Calculations with PBE, run in CP2K, are used to find the biaxial strain in the (0001) plane that brings the density of states near the Fermi level of PtRu4 (P-3m1) to 0.834 states/eV per atom, allowing 0.006 states/eV per atom either way. Each structure had first been relaxed with r2SCAN, a separate method from that used for the calculations themselves. The choice is limited, as the calculations can be carried out only at -3, -2, -1 and 0 %.

We begin at 0 %, which yields 0.951 states/eV per atom. The search began at an extreme setting, and the result came out too high. That leaves settings on one side only. Trying -1 % next gives 0.910 states/eV per atom. A linear estimate from the last two runs points to roughly -2.9 %, so the next run is at -3 %, the nearest available, giving 0.835 states/eV per atom. This falls within the tolerance of the target, and the search ends after three runs.

The table below lists every calculation described above, in the order in which it was carried out.

| strain (%) | DOS within 0.2 eV of the Fermi level (states/eV per atom) |
|---|---|
| 0 | 0.951 |
| -1 | 0.910 |
| -3 | 0.835 |